The aim here is to find the strain along [0001] under uniaxial stress at which MgZnSe2 (R-3m) has a density of 5.401 g/cm³, within 0.006 g/cm³, using PBEsol calculations in ABINIT. The workflow supports runs at the following settings only: -3.6, -2.4, -1.2 and 0 %.

A first calculation at 0 % returns 5.321 g/cm³.
At this point the result is too low. It is known that stretching a crystal usually lowers its density, so the search moves to -2.4 %, obtaining 5.388 g/cm³.
Still short of the target, although the direction was correct. A run further on, at -3.6 %, returns 5.417 g/cm³.
The workflow reports no suitable setting. The target, 5.401 g/cm³, falls between the results of the adjacent settings -3.6 % and -2.4 %, and neither is within the tolerance. -2.4 % is the closer, giving 5.388 g/cm³. A linear estimate puts the crossing at about -2.9 %.